At which pressure does the volume per atom of HfNiSi (half-Heusler) reach 15.17 Å³, within 0.06 Å³? We answer this with PET-OMat-S+D3(BJ) calculations in UPET 0.3.1. The available settings are 0, 4, 8 and 16 GPa, and no others can be used for a run.

We start at 0 GPa and obtain 15.55 Å³. The current value is too high, and since pressure lowers the volume per atom, we choose 8 GPa for the next run. It yields 14.90 Å³. Fitting a straight line through the last two results gives about 4.7 GPa. The next run is at 4 GPa, as close as we can get, and it gives 15.20 Å³. Since this lies within the tolerance, we stop here.

The following table summarises the runs discussed so far, from first to last.

```json
[
  {"pressure (GPa)": 0, "volume per atom (Å³)": 15.55},
  {"pressure (GPa)": 8, "volume per atom (Å³)": 14.90},
  {"pressure (GPa)": 4, "volume per atom (Å³)": 15.20}
]
```